From 15 crystals of space group C2/m, a crystal with a Debye temperature of 463.23 K, within 20.00 K, was sought. Each candidate was calculated individually with MACE-MPA-0+D3(BJ) in MACE.

Known values of the mean atomic mass for all candidates were as follows.

```
candidate	mean atomic mass (u)
Ca2TaBiO6	56.6
Bi2Sb2Te5S	133.2
Sc2AlAg3O6	44.7
HfTiSn2S8	60.0
Sr4MgZnB4O12	30.7
YSc9Ga2N12	33.4
Mg4ZnO5	24.3
LaAlAu2O4	78.0
Ba2TaBiO6	76.1
Sr2TaBiO6	66.1
Ca2TiPtO6	41.9
LaTaPb2O6	83.0
ScIn2Cu3O6	46.8
YGaO3	41.3
K2LaLuTe4	112.8
```

The choice was guided by earlier results for crystals of space group C2/m, in which a higher mean atomic mass mostly went with a lower Debye temperature.

The first candidate was Ca2TaBiO6, for which the Debye temperature came out as 382.17 K. As the last result was too low, the search moved to a lower mean atomic mass and took Sc2AlAg3O6 (44.7 u), giving 439.00 K. A linear estimate from the two most recent results put the target near a mean atomic mass of 39.6 u. The closest remaining candidate was YGaO3, with 41.3 u, which yielded 449.28 K. This matched the target of 463.23 K within the tolerance, so this crystal was the one being looked for.